Control of the lattice parameter a of GaAlN2 (R-3m) by the share of Ga replaced by Ge

The task is to find the share of Ga replaced by Ge at which GaAlN2 (R-3m) has a lattice parameter a of 2.965 Å, within 0.002 Å, using PBE in the unnamed code. Calculations are available only at the following settings: 0, 6.25, 12.5 and 25 %.

Starting at 0 %, the value comes out as 2.949 Å. A value that is too low at an extreme setting leaves one direction open. The search moves to 6.25 %, which gives 2.956 Å.

A straight line through the two latest runs gives about 14.3 %. Rounded to the nearest setting, 12.5 %, the run yields 2.961 Å. The change was in the right direction but too small. Going on to 25 % gives 2.971 Å. Between the adjacent settings 12.5 % and 25 % the result passes through 2.965 Å, but neither setting gives a value within the tolerance. The best available choice is 12.5 %, at 2.961 Å. The target would be reached at about 17.5 % on a straight line between the two results.